Which of 13 crystals that contain tin has a band gap of 5.184 eV, within 0.100 eV? We calculate the band gap with HSE06@PBE in GPAW 26.7.0, one candidate at a time. The crystal structures used here come from an earlier relaxation with PBE.

The following table lists the mean atomic mass of each candidate, which is known beforehand.

| candidate | mean atomic mass (u) |
|---|---|
| CsKSnCl6 (F-43m) | 55.94 |
| SnPbTeSe (R3m) | 133.12 |
| SnSeS (R3m) | 76.58 |
| CdSnO2 (Pm) | 65.78 |
| MgSi2SnO7 (C2) | 28.29 |
| Zn2SnO4 (Pbam) | 44.78 |
| MgSnPb4Se2S4 (Pm) | 104.83 |
| GeSnTeS (Cm) | 87.75 |
| BaHf2SnO6 (Pmm2) | 70.90 |
| GeSnO4 (P2_12_12) | 42.56 |
| MgSnAs2 (I-42d) | 73.21 |
| TlAuSnF6 (P3m1) | 70.45 |
| SrSn2PbO6 (I-42m) | 62.82 |

The choice of the next candidate follows a trend seen in earlier results for crystals that contain tin: a higher mean atomic mass mostly comes with a smaller band gap. The first candidate is CdSnO2, and its band gap comes out as 0.768 eV. This result is too low, so we turn to a crystal with a lower mean atomic mass: GeSnO4, whose mean atomic mass is 42.56 u. It gives 2.636 eV. Since the result falls short of the target, the next candidate has a lower mean atomic mass. We take MgSi2SnO7 (28.29 u) and find 5.133 eV. This crystal matches the target 5.184 eV and ends the search after three runs.